**The share of Na replaced by Li required for a target volume per atom of Na3Ag2F5 (Immm)**

Which share of Na replaced by Li gives Na3Ag2F5 (Immm) a volume per atom of 14.3 Å³, within 0.1 Å³? Runs with PBE in VASP settle the question. Calculations are available only at the following settings: 0, 33.3, 66.7 and 100 %.

The run at 33.3 % comes first and gives 13.5 Å³. A second run is needed to find the direction, since the value is too low. At 66.7 % it gives 12.8 Å³. Since the last step went in the wrong direction, the search turns to 0 %, which gives 14.3 Å³. The value falls inside the tolerance around the target, 14.3 Å³, and the search ends.

The runs described above are listed below in the order in which they were made.

```
share replaced (%)  volume per atom (Å³)
33.3                                13.5
66.7                                12.8
0                                   14.3
```